Using rigid-ion Morse in LAMMPS, we look for the biaxial strain in the (001) plane that gives TiGeO4 (I-4m2) a strain normal to the plane of -1.55 %, within 0.30 %. We are restricted to the settings -2.4, -1.2, +1.2 and +2.4 %, since these are the only ones for which calculations can be run.

We begin at -2.4 % and obtain 3.75 %. It helps here to recall that a crystal that is stretched in a plane usually gets thinner across it. The value obtained so far is too high, so the next run uses +1.2 %, on the side this indicates, and yields -1.49 %. This is close enough to the target, and no further run is needed.